This section seeks, among 8 crystals that contain carbon, a crystal whose Young's modulus equals 195.4 GPa to within 20.0 GPa, with each candidate calculated in turn using PBEsol as implemented in the unnamed code. As a starting point, the table below collects the formation energy of each candidate, as obtained in earlier calculations.

```
candidate,formation energy (eV/atom)
TaNb2CN2 (Amm2),-1.004
TaSi3C4 (P3m1),-0.067
TaNb3CN3 (P3m1),-0.635
ScTl3C3 (P6_3/mmc),1.029
Nb2WCN2 (Amm2),-0.887
Nb2VCN2 (Amm2),-0.937
TiIn3C3 (P6_3/mmc),0.761
Si4GeC5 (P3m1),-0.134
```

The choice of candidates is guided by earlier results for crystals that contain carbon, in which the Young's modulus is mostly lower where the formation energy is higher. The first candidate is TaNb2CN2, and its Young's modulus is calculated to be 511.0 GPa. Because the value exceeds the target, TaSi3C4 is tried next, since its formation energy of −0.067 eV/atom is higher. It returns 299.1 GPa. Since this is too high, a crystal with a higher formation energy is taken next: TiIn3C3, with a formation energy of 0.761 eV/atom, which gives 99.5 GPa. After three runs, the search ends without a match. Taken together with the rule that guided the selection, the results so far place the wanted crystal at a formation energy between −0.067 eV/atom and 0.761 eV/atom, yet none of the candidates still untried falls within that interval. The closest result obtained was that of TiIn3C3, at 99.5 GPa.